Target: a density of states near the Fermi level of 0.22 states/eV per atom, within 0.01 states/eV per atom, from a pool of 8 crystals that contain vanadium. Each run covers one candidate, using r2SCAN+D3(BJ)-ATM in the unnamed code. Prior to these calculations, each structure was relaxed using PBE+D3(BJ). The table below lists the mean atomic mass of each candidate, which is already known.

| candidate | structure | mean atomic mass (u) |
|---|---|---|
| LaVSe4 | P2/m | 84.29 |
| LaVS4 | P2/m | 53.02 |
| VSnS4 | P2/m | 49.65 |
| HfVS4 | P2/m | 59.61 |
| LaVTe4 | P2/m | 116.71 |
| VPtSe3S | P3m1 | 85.83 |
| NbVSe2S2 | P3m1 | 60.99 |
| TaVS5 | Pmm2 | 56.03 |

Earlier results for crystals that contain vanadium show that those with a higher mean atomic mass mostly have a higher density of states near the Fermi level. This guides the choice of candidates. The first candidate is VPtSe3S, with a density of states near the Fermi level of 0.45 states/eV per atom. The value lies above the target. Next is LaVS4, whose mean atomic mass of 53.02 u is lower, and it gives 0.18 states/eV per atom. The linear estimate from the last two results is a mean atomic mass of about 57.88 u. HfVS4, with 59.61 u, is nearest among those left and gives 0.34 states/eV per atom. A straight line through the last two results puts the target at a mean atomic mass of about 54.67 u. Of the candidates left, TaVS5 comes nearest with 56.03 u, and it gives 0.22 states/eV per atom. This crystal is the one sought, so the search ends after four runs.